Among 9 crystals that contain tungsten, we look for one with an effective hole mass of 0.64 mₑ, within 0.01 mₑ. The effective hole mass is calculated for one candidate at a time with r2SCAN+D3(BJ) in VASP.

Previous calculations have established the band gap of every candidate. These values are collected in the following table.

| candidate | structure | band gap (eV) |
|---|---|---|
| WMoTe2Se2 | Pm | 0.9 |
| WMoS4 | Pmmn | 1.0 |
| W3MoTe2Se5S | Pm | 0.8 |
| WMoSe3S | Pm | 1.0 |
| WMo3S8 | Imm2 | 1.0 |
| WMoTeS3 | Cm | 0.8 |
| W3Se5S | Cm | 1.1 |
| W4Se7S | R3m | 1.1 |
| WS2 | R3m | 1.2 |

For crystals that contain tungsten, earlier results suggest a useful rule: where the band gap is larger, the effective hole mass is mostly smaller. This helps decide which candidate to try.

For WMoS4, tried first, the effective hole mass is 0.69 mₑ. Too high, so we move to a larger band gap. The choice is W3Se5S, whose band gap is 1.1 eV, and its result is 0.79 mₑ. The result for W3Se5S moved away from the target, against the rule of thumb, so the band gap is not all that counts. The search goes on. To bring the value down toward the target, we take WS2, with a larger band gap of 1.2 eV. Its result is 0.64 mₑ. That result lies within the tolerance, which makes this crystal the one being sought. The search ends after three runs.